Selection among crystals of space group Cm of a crystal with a prescribed Debye temperature

The aim is to identify, among 13 crystals of space group Cm, one with a Debye temperature of 793.38 K within 20.00 K. The candidates are calculated one after the other with PET-MAD-S 1.6 in UPET. The following table gives the mean atomic mass of the candidates, which is available before any calculation is made.

| candidate | mean atomic mass (u) |
|---|---|
| Nb3AsP2 | 69 |
| AlGa2Cd3Sb3Te3 | 104 |
| GaB3P4 | 28 |
| Sn2Pb4TeSe2S3 | 121 |
| VWN | 83 |
| YAl4GaN6 | 29 |
| In6Sb3As2P | 103 |
| Al2GaInSb4 | 91 |
| Sn4Se5S3 | 80 |
| Ga2B3N5 | 24 |
| Al4SbAs2P | 51 |
| YGa2N3 | 45 |
| In2TeS | 97 |

Among crystals of space group Cm, earlier results indicate that the Debye temperature is mostly lower where the mean atomic mass is higher. The candidates are selected with this in mind. The first candidate is Sn4Se5S3, for which a Debye temperature of 243.23 K is obtained. To raise the result, a crystal with a lower mean atomic mass is required, and Ga2B3N5, with 24 u, is selected. It gives 1044.66 K. A straight line through the last two results places the target at a mean atomic mass of about 42 u. Of the candidates left, YGa2N3 comes nearest, with 45 u, and it gives 434.78 K. A straight line through the last two points meets the target at a mean atomic mass of about 33 u. The candidate nearest to this among those left is YAl4GaN6 (29 u), which gives 667.72 K. This result is too low, so a crystal with a lower mean atomic mass is taken next: GaB3P4, with a mean atomic mass of 28 u. It gives 780.55 K. This crystal meets the target of 793.38 K within the tolerance and is thus the one that was sought. The search required five runs.